To find which of 13 crystals with the fluorite structure has an elastic constant C11 of 184.86 GPa within 20.00 GPa, we run PET-OMat-S calculations in UPET 0.3.1, one candidate at a time.

The volume per atom of every candidate is already known from earlier calculations. The table below collects these values.

```
candidate  volume per atom (Å³)
VH2                         6.2
NiW2                       16.0
ZrO2                       11.2
CoCu2                      13.8
ZrS2                       20.5
TiO2                        9.4
CoGe2                      15.1
ZrSe2                      24.0
TiAl2                      19.9
SnO2                       11.4
RuSi2                      15.3
NbH2                        8.0
LaH2                       15.1
```

The choice is guided by earlier results for crystals with the fluorite structure: those whose volume per atom is larger mostly have an elastic constant C11 that is lower.

The search opens with VH2, and its elastic constant C11 is 261.77 GPa. With the result above the target, we try TiO2, whose volume per atom of 9.4 Å³ is larger. Its result is 574.51 GPa. Against the rule of thumb, the result for TiO2 moved away from the target, so the volume per atom is clearly not all that counts. The search continues. Since the result is above the target, the next candidate should have a larger volume per atom. We pick ZrS2 (20.5 Å³), which gives 233.15 GPa. From a linear estimate based on the last two results, the target lies at a volume per atom of about 22.1 Å³. Among those left, ZrSe2 is nearest (24.0 Å³) and gives 170.11 GPa. It therefore matches the target of 184.86 GPa, and the search is complete.